We want to find the pressure at which ZnSnO2 (P4mm) has a lattice parameter c of 3.87 Å, within 0.03 Å. The runs are done with PBE+D3(BJ) in VASP 6.6.1. Keep in mind that calculations are available only at 0, 2, 4 and 6 GPa, so the answer has to be one of these settings.

We start at 0 GPa and obtain 4.44 Å.
So far the result is too high. Recall that pressure usually shortens the lattice parameters. Following that, we try 2 GPa next and obtain 4.16 Å.
A linear estimate from the last two points puts the target near 4.1 GPa. We take the closest setting, 4 GPa, and obtain 4.00 Å.
From the last two runs, a linear estimate gives roughly 5.6 GPa. The closest available choice is 6 GPa, where we find 3.88 Å.
That is within the tolerance, which ends the search after four runs.